Using VASP with rev-vdW-DF2, candidates among 14 crystals of space group Pmm2 that contain selenium are calculated one by one until one has a mean nearest-neighbour distance of 2.525 Å, within 0.020 Å. Listed below is the mean atomic mass of every candidate, known in advance.

```
candidate   mean atomic mass (u)
Sn4TeSeS2                     93
Cr2SeI2O                      75
Zn4Se3S                       66
Ge4TeSeS2                     70
Pb4TeSeS2                    137
TaMo3Se8                      92
TiSiSe2                       58
ReW2MoSe8                    107
Mo3SnSe8                      87
W2Te3Se                      138
Ti2TaMoSe8                    84
Cr2SeBr2O                     60
TiPbSeO2                      73
Nb2WMoSe8                     91
```

Choice of candidate uses a trend from earlier results: among crystals of space group Pmm2 that contain selenium, those with a higher mean atomic mass mostly have a larger mean nearest-neighbour distance. The first calculation, for W2Te3Se, gives 2.672 Å. To bring the value down, ReW2MoSe8 is chosen (mean atomic mass 107 u, lower). Result: 2.533 Å. Match found. The search ends with this crystal.